**Search among crystals of space group I-42d for a target minimum direct gap**

We search 11 crystals of space group I-42d for a minimum direct gap of 2.655 eV, within 0.100 eV. Each candidate is calculated in turn with PBEsol in VASP 6.6.1. For each candidate, the formation energy from earlier calculations is shown in the table.

```
candidate	formation energy (eV/atom)
MgGeAs2	-0.2308
GePbH2O4	-1.3979
NaGaSe2	-0.8239
TiZnN2	-0.9603
MgZnO2	-2.0903
MgSnAs2	-0.2710
Mg2SiO4	-2.8744
AlCuSe2	-0.6055
CuBS2	-0.4235
RbInS2	-0.9237
MgSiAs2	-0.2865
```

For crystals of space group I-42d, a higher formation energy mostly goes with a smaller minimum direct gap. The choice of candidate follows this.

The search begins with MgSiAs2. The calculated minimum direct gap is 1.061 eV.

To bring the value up, a crystal with a lower formation energy is chosen. This is TiZnN2 (-0.9603 eV/atom), which gives 2.499 eV.

The result falls short of the target. We move to GePbH2O4, with a lower formation energy of -1.3979 eV/atom, and get 3.990 eV.

The search stopped after three runs. According to the results and the search rule, the wanted formation energy lies between -1.3979 eV/atom and -0.9603 eV/atom. No untried candidate has a formation energy in this range. The closest result was 2.499 eV, for TiZnN2.